I want the strain along [0001] under uniaxial stress at which BeO (wurtzite) has a volume per atom of 6.926 Å³, to within 0.008 Å³. The runs are PBEsol calculations in VASP. The settings available to me are -1.6, -0.8, 0, +0.8 and +1.6 %, and no others.

First run at 0 %: 6.889 Å³. The value so far is too low. Since stretching a crystal usually gives it more volume, I moved to +0.8 %, which gives 6.927 Å³. That is within the tolerance, so I stop here after two runs.